Search over strain along [100] under uniaxial stress for a wanted mean nearest-neighbour distance in ScInN2 (Cm)

Goal: the strain along [100] under uniaxial stress at which ScInN2 (Cm) has a mean nearest-neighbour distance of 2.1812 Å, within 0.0030 Å. Calculations with PBEsol in VASP. Choice of setting is restricted to -3.6, -2.4, -1.2 and 0 %.

At 0 % the result is 2.2465 Å. The result so far is too high, and stretching a crystal usually moves its atoms apart. -1.2 % is therefore next and gives 2.2285 Å. A straight line through the last two runs reaches the target near -4.4 %. The nearest available setting is -3.6 %, which gives 2.1833 Å. The target of 2.1812 Å is met within tolerance, so the search stops here.

The table lists each run in sequence.

| strain (%) | mean nearest-neighbour distance (Å) |
|---|---|
| 0 | 2.2465 |
| -1.2 | 2.2285 |
| -3.6 | 2.1833 |